Picking out a crystal with the right ionisation energy from films that contain selenium

We have 13 films that contain selenium, and we want to find one with an ionisation energy of 5.278 eV, within 0.040 eV. The ionisation energy is calculated with PBE in VASP, one candidate at a time.

Before we begin, it helps to look at the mean nearest-neighbour distance of each candidate. The values come from earlier calculations and are shown below.

\begin{tabular}{lrrr}
\hline
candidate & crystal structure & film & mean nearest-neighbour distance (Å) \\
\hline
Hg2TeSe(11-20) & R3m & 6.9 Å & 2.708 \\
ZnCdTeSe(11-20) & P3m1 & 4.3 Å & 2.517 \\
Ag2Se(001) & P2\_12\_12\_1 & 7.7 Å & 2.564 \\
Zn6Se5S(010) & Cm & 6.0 Å & 2.395 \\
In4SeS5(100) & C2 & 4.9 Å & 2.594 \\
Mg3TeSeS(11-20) & P3m1 & 8.6 Å & 2.515 \\
Hg3TeSeS(11-20) & P3m1 & 8.9 Å & 2.609 \\
MgSe(110) & rock salt & 7.8 Å & 2.584 \\
Cd2SeS(11-20) & R3m & 6.4 Å & 2.546 \\
PtSnSe4(110) & Imma & 5.4 Å & 2.503 \\
SiSe2(110) & I-42d & 6.0 Å & 2.206 \\
PbSe(001) & rock salt & 9.3 Å & 3.012 \\
CuSe2(110) & Pa-3 & 4.4 Å & 2.361 \\
\hline
\end{tabular}

When we choose among the candidates, a pattern from earlier results helps. In films that contain selenium, those with a larger mean nearest-neighbour distance mostly have a lower ionisation energy.

First we take Zn6Se5S(010), for which the ionisation energy is 5.792 eV. To bring the value down, a crystal with a larger mean nearest-neighbour distance is needed. Hg3TeSeS(11-20), with a mean nearest-neighbour distance of 2.609 Å, gives 5.288 eV. This lies close enough to 5.278 eV, so the search ends with this crystal after two runs.